This section asks what biaxial strain in the (010) plane brings the volume per atom of Al4SbAsP2 (Pmm2) to 22.806 Å³. A tolerance of 0.050 Å³ applies, and the calculations use r2SCAN in VASP. The accessible settings are limited to -3, -2, -1 and 0 %.

A first run at 0 % gives 23.094 Å³. The value so far is too high. It is known that stretching a crystal usually gives it more volume. The next run therefore uses -2 %, which gives 22.471 Å³.

The last two runs define a straight line that meets the target at roughly -0.9 %. The setting -1 % lies closest to this. It gives 22.781 Å³. With this value the target is reached within the tolerance. The search is complete.